Here there are 9 crystals of space group Cmmm that contain silicon, and the goal is the one whose lattice parameter c comes to 3.7684 Å, within 0.0400 Å. Each candidate is calculated separately with PW91, using GPAW.

The table below gives the mean atomic mass, which we already have for each candidate.

| candidate | mean atomic mass (u) |
|---|---|
| SnSiO4 | 35 |
| SiGeO4 | 27 |
| ZrSi | 60 |
| ZrSiO4 | 31 |
| HfSi | 103 |
| HfSiO4 | 45 |
| TaSi | 105 |
| TiSi | 38 |
| TiSiO4 | 23 |

So, going by earlier results for crystals of space group Cmmm that contain silicon, a higher mean atomic mass mostly means a larger lattice parameter c, and that is how the candidate is chosen.

First up is SnSiO4, which gives 2.9748 Å. The value is too low. The next choice is therefore TaSi, which has a higher mean atomic mass of 105 u, and its result is 3.7761 Å. So the search stops here, since this crystal is the one we were after, found after two runs.